## Which strain along [11-20] under uniaxial stress gives BN (wurtzite) the wanted minimum direct gap

Using PySCF with PBEsol, runs for BN (wurtzite) at different values of strain along [11-20] under uniaxial stress are made until the minimum direct gap comes within 0.040 eV of 7.995 eV. Runs can be done at 0, +1, +2 and +3 % only.

At 0 %, the first calculation returns 8.171 eV.

With the starting run at the edge of the range and its value too high, all remaining candidates lie on one side. Result for +1 %: 8.074 eV.

The target should fall at about +1.8 %, going by a straight line through the last two runs. +2 % is the nearest available choice and gives 7.886 eV.

Between the neighbouring settings +1 % and +2 % the result passes 7.995 eV, but neither run lands within tolerance. Best available is +1 % (8.074 eV). Interpolating linearly gives about +1.4 %.